Calculations with PBE in VASP 6.6.1 are used to find the strain along [100] under uniaxial stress at which the volume per atom of NbW2Mo (Pm) is 16.433 Å³, within 0.008 Å³. Only the settings -0.75, 0, +0.75 and +1.5 % are accessible to the calculations.

The first run, at 0 %, gives 16.459 Å³.
The current value is too high. It is known that stretching a crystal usually gives it more volume. The search therefore moves to -0.75 %, which yields 16.418 Å³.
Neither -0.75 % nor 0 % gives a result within the tolerance, although they are neighbouring settings and the target, 16.433 Å³, lies between their results. The closest result is 16.418 Å³, for -0.75 %. A linear estimate places the target at about -0.48 %.